# Selecting from crystals that contain bromine a crystal with a wanted band gap

Find, among 12 crystals that contain bromine, one with a band gap of 3.6 eV within 0.2 eV. Each candidate is calculated in turn with HSE06@PBE in GPAW. A separate method, r2SCAN, was used to relax the structures first.

The table below lists the mean atomic mass of each candidate, known in advance.

```
candidate,mean atomic mass (u)
Ag3SBr (R3),87.1
K2BrCl (C2/m),48.4
Cs2Pb2Br5Cl (I4/mmm),111.5
CaBrCl (Cmmm),51.8
Cs2SnBr6 (Fm-3m),96.0
LaB2BrO4 (P-1),38.1
RbPbBr3 (cubic perovskite),106.5
Te6Br2O11 (Cmcm),58.0
CsCaBr3 (cubic perovskite),82.5
CsBr2F (P4/mmm),77.9
MgInBr3 (Pnma),75.8
CaTlBr3 (cubic perovskite),96.8
```

For crystals that contain bromine, earlier results show that those with a higher mean atomic mass mostly have a smaller band gap, so the choice follows mean atomic mass. First, RbPbBr3. Its band gap comes out as 2.1 eV. Too low, so the next pick has a lower mean atomic mass: Ag3SBr, 87.1 u, giving 1.5 eV. Ag3SBr goes the wrong way, contrary to the rule of thumb. So mean atomic mass is not the whole story. We go on. Since the value is too low, Te6Br2O11 follows, its mean atomic mass being lower at 58.0 u. It yields 3.6 eV. Its value matches 3.6 eV within the tolerance, so this is the crystal looked for.